Searching among crystals of space group P4/mmm for a crystal with a given transverse speed of sound

The task is to pick from 11 crystals of space group P4/mmm one whose transverse speed of sound is 2.4 km/s, to within 0.1 km/s. I run PBE calculations in Quantum ESPRESSO for one candidate after another.

The table below shows the volume per atom for every candidate, taken from earlier calculations.

```
candidate  volume per atom (Å³)
Mg3ZnO4                    9.77
CsPbBrCl2                 39.54
BaSrSO                    25.65
ZnCdO2                    12.04
YScN2                     13.23
AuPd                      16.58
MnPd                      14.80
Pb2TeSe                   32.80
Sr2SeS                    29.51
Ba2AlSbO6                 13.35
LiAgO                     12.36
```

I choose using a trend from earlier results for crystals of space group P4/mmm: where the volume per atom is larger, the transverse speed of sound is mostly lower.

I begin with CsPbBrCl2 and get a transverse speed of sound of 1.5 km/s.

Too low. I move to a smaller volume per atom and choose Pb2TeSe (32.80 Å³), which gives 1.8 km/s.

The straight line through the last two results crosses the target at a volume per atom of about 19.32 Å³. I therefore calculate AuPd (16.58 Å³), which gives 1.7 km/s.

Contrary to the rule of thumb, AuPd brings me further from the target. I note that the volume per atom is not all that counts and carry on. To bring the value up I need a smaller volume per atom, so I calculate Mg3ZnO4 (9.77 Å³) and find 4.8 km/s.

Linear estimate: a volume per atom of about 15.04 Å³. Among the remaining crystals MnPd is closest, with 14.80 Å³, and I find 2.4 km/s.

The result is within the tolerance, so this is the crystal I wanted.